Using PBEsol in VASP 6.6.1, I searched for the pressure at which the calculated maximum zone-centre phonon frequency without LO shift of Al2CoRu (P4/mmm) equals 386.62 cm⁻¹ to within 1.00 cm⁻¹. Calculations can be carried out only at the following settings: 0, 3, 6 and 9 GPa.

I started the search at 6 GPa, which gave 404.64 cm⁻¹. With the result above the target and no direction yet known, I tried 0 GPa next, which gave 386.89 cm⁻¹. This is close enough to 386.62 cm⁻¹ to fall within the tolerance, so no further runs were needed.